Among 14 crystals that contain nickel, we searched for one with a density of states near the Fermi level of 0.499 states/eV per atom, within 0.030 states/eV per atom, calculating one candidate at a time with VASP at the BLYP level. Prior to these calculations, all structures were relaxed with PBEsol.

For every candidate, the mean atomic mass was available beforehand and is given below.

| candidate | structure | mean atomic mass (u) |
|---|---|---|
| MnFeNi5Pt | Pmm2 | 74.9 |
| Ni2CuSn | Ama2 | 74.9 |
| NiPdGe2 | P2_1/m | 77.6 |
| MnFeNi5Ru | Pmm2 | 63.2 |
| Ni3Cu3Sb2 | P-4m2 | 76.3 |
| MnFeNi3Pd3 | Pmmm | 75.8 |
| FeCoNiPt | Pmmm | 92.1 |
| FeCoNiPd | Pmmm | 70.0 |
| NiPdGe2 | Pmc2_1 | 77.6 |
| NiSn | Pnma | 88.7 |
| Co2NiCu | Cm | 60.0 |
| FeNi | P4/mmm | 57.3 |
| NiCu2Ag | P2_1/m | 73.4 |
| Ni2PdPtGe4 | Pm | 88.7 |

In earlier results for crystals that contain nickel, crystals with a higher mean atomic mass mostly had a lower density of states near the Fermi level, which guides the selection here. Calculated first, Ni2PdPtGe4 has a density of states near the Fermi level of 0.316 states/eV per atom. Since the result falls short of the target, we moved to a lower mean atomic mass and calculated NiPdGe2 (P2_1/m) (77.6 u), obtaining 0.315 states/eV per atom. Contrary to the rule of thumb, the result for NiPdGe2 (P2_1/m) moved away from the target, which shows that the mean atomic mass alone does not determine the outcome. With the result below the target, we turned to FeCoNiPd, whose mean atomic mass of 70.0 u is lower, and found 0.681 states/eV per atom. A linear estimate from the last two results places the target near a mean atomic mass of 73.8 u. The closest remaining candidate is NiCu2Ag, with 73.4 u. It gives 0.492 states/eV per atom. With this result, the search has found the crystal it was looking for, after four runs.